The aim is the pressure giving TiCo2Sn (Heusler) a mean nearest-neighbour distance of 2.615 Å, within 0.001 Å, found by MACE-MPA-0 calculations in MACE. Values exist only at 0, 1.5, 3 and 4.5 GPa, with no intermediate settings.

A first calculation at 0 GPa yields 2.622 Å.

With the current value too high, the search moves to 1.5 GPa, because pressure usually brings the atoms closer together. This setting gives 2.615 Å. This meets the target within the tolerance and concludes the search.